The strain along [0001] under uniaxial stress required for WMoSeS3 (P3m1) to have a volume per atom of 17.394 Å³, within a tolerance of 0.040 Å³, is found through a series of PBE+D3(BJ) calculations in GPAW. Calculations are available only at the settings -4.5, -3, -1.5 and 0 %.

The opening run is made at 0 % and gives 17.886 Å³.

The value obtained so far is too high. Since stretching a crystal usually gives it more volume, the next run uses -1.5 %, which gives 17.643 Å³.

By a linear estimate through the last two points, the target lies at about -3.0 %. The next run therefore uses -3 % and gives 17.407 Å³.

The result therefore matches the target of 17.394 Å³ within the tolerance, and no further runs are needed.